How to set the biaxial strain in the (001) plane so that Ge4TeSe3 (Pm) reaches a chosen band gap

The question is at which biaxial strain in the (001) plane the band gap of Ge4TeSe3 (Pm) reaches 0.176 eV, within 0.030 eV. I answered it with LDA calculations in PySCF 2.15.1. The crystal structures were relaxed beforehand with r2SCAN+rVV10, not with the method used for these values. The settings available are -3.6, -2.4, -1.2 and 0 %. No other values can be run.

The run at 0 % is the starting point, and it yields 0.613 eV. Too high on the first try, and that try was already at one end of the range. So the remaining candidates all lie on one side, and the next run uses -2.4 %, giving 0.172 eV. That meets the target within the tolerance, and the search ends here.